## Finding a target ionisation energy within films with (010) faces

We search 10 films with (010) faces for one with an ionisation energy of 8.1 eV to within 0.1 eV. Candidates are calculated one after another using PBE in GPAW 26.7.0.

As a starting point, the table below gives the band gap of each candidate, taken from earlier calculations.

| candidate | crystal structure | film | band gap (eV) |
|---|---|---|---|
| La2ScInO6(010) | P2_1/c | 8.6 Å | 2.6 |
| Al2SbP(010) | Cm | 6.2 Å | 0.2 |
| Ga2Te3(010) | Cc | 6.4 Å | 0.6 |
| TaNbO5(010) | P2_1/m | 9.6 Å | 2.1 |
| Zn4SeS3(010) | Cm | 9.8 Å | 2.2 |
| LiBC5(010) | Amm2 | 11.5 Å | 0.3 |
| SiO2(010) | Pna2_1 | 14.2 Å | 3.7 |
| AlIn4SbP4(010) | Cm | 6.3 Å | 0.6 |
| Ge2SnN4(010) | P2_1/m | 8.1 Å | 0.2 |
| TiSiO4(010) | Cmmm | 15.9 Å | 0.8 |

Among films with (010) faces, a larger band gap has mostly gone together with a higher ionisation energy in earlier results, and the choice of candidates is guided by this.

The search begins with Ga2Te3(010). Its ionisation energy is 5.0 eV. The result lies below the target. Moving to a larger band gap, we calculate La2ScInO6(010) (band gap 2.6 eV) and find 5.4 eV. The value falls short of the target, so we turn to a larger band gap and calculate SiO2(010) (3.7 eV), which yields 8.1 eV. This crystal matches the target of 8.1 eV within the tolerance and is the one that was looked for.